Search over 12 indium-doped crystals. Target maximum gap near the Fermi level: 0.790 eV within 0.100 eV. Each candidate is a separate r2SCAN+D3(BJ)-ATM calculation in the unnamed plane-wave code.

Table of distances to the site's neighbours, one per candidate, from earlier calculations:

| candidate | crystal structure | defect | mean distance to neighbours (Å) |
|---|---|---|---|
| ZnAg2SiO4 | Pc | In-doped, cell of 32 atoms | 2.06 |
| La2MgGeO6 | R-3 | In-doped, cell of 40 atoms | 2.09 |
| Mg2GeO4 | spinel | In-doped, cell of 56 atoms | 2.03 |
| ZnGeO3 | Pnma | In-doped, cell of 40 atoms | 2.10 |
| Zn3Ga2Se6 | R3 | In-doped, cell of 33 atoms | 2.69 |
| ZnCu2GeS4 | Pmn2_1 | In-doped, cell of 32 atoms | 2.44 |
| Li2CdGeSe4 | I-42m | In-doped, cell of 40 atoms | 2.64 |
| SiC | zinc blende | In-doped, cell of 54 atoms | 2.12 |
| Sc2GeTe2Se2 | Imm2 | In-doped, cell of 35 atoms | 2.93 |
| ZrGeO4 | P4/nbm | In-doped, cell of 24 atoms | 2.04 |
| Si5GeC4 | I-4 | In-doped, cell of 40 atoms | 2.21 |
| Mg2Zn2Hg3Te7 | Cm | In-doped, cell of 28 atoms | 2.88 |

Guide for this search: among indium-doped crystals, those with a larger distance to the site's neighbours mostly have a smaller maximum gap near the Fermi level. This comes from earlier results. Candidate 1 is In-doped La2MgGeO6. The calculated maximum gap near the Fermi level is 4.815 eV. That is too high. Next comes a crystal with a larger distance to the site's neighbours: In-doped Sc2GeTe2Se2, at 2.93 Å. It gives 0.231 eV. Linear estimate from the last two results: distance to the site's neighbours of about 2.83 Å. Nearest remaining candidate: In-doped Mg2Zn2Hg3Te7, 2.88 Å. Result: 0.734 eV. In-doped Mg2Zn2Hg3Te7 meets the target with 0.734 eV. The search took three runs.